### Screening films that contain tantalum for a target ionisation energy

Which of 11 films that contain tantalum has an ionisation energy of 6.1 eV, within 0.1 eV? The ionisation energy is calculated with PBEsol in VASP for one candidate at a time. For each candidate, the mean nearest-neighbour distance is already available from earlier calculations. Values are listed below.

```
candidate         crystal structure                     film  mean nearest-neighbour distance (Å)
ScTaO4(100)                   I-4m2                    7.8 Å                                1.940
NaTaO3(001)                    Pnma                    5.5 Å                                1.964
TaSeN(001)                   P2_1/c                    5.6 Å                                2.110
TaPtSi2(100)                 Pmn2_1                    7.0 Å                                2.450
TaBO4(110)                 I4_1/amd                    6.6 Å                                1.577
NaTaN2(11-20)                  R-3m                    7.8 Å                                2.117
Li2TaNbO6(010)                 Amm2                   13.1 Å                                1.886
TaCrO4(010)                    Cmmm                    6.6 Å                                1.917
TaNbAg2O6(11-20)                R-3                    8.2 Å                                1.977
MgTaNbO6(100)               P-42_1m                    9.5 Å                                1.911
Ta2NbN5(001)                      –  10 Å, Nb at the surface                                1.949
```

The choice relies on earlier results for films that contain tantalum: where the mean nearest-neighbour distance is larger, the ionisation energy is mostly lower. NaTaN2(11-20) is calculated first: 3.7 eV. Below target. Li2TaNbO6(010), whose mean nearest-neighbour distance is smaller at 1.886 Å, gives 7.7 eV. By a linear estimate from the last two results, the target lies at about 1.978 Å in mean nearest-neighbour distance. Next is TaNbAg2O6(11-20) (1.977 Å): 6.0 eV. This crystal matches the target of 6.1 eV. The search ends after three runs.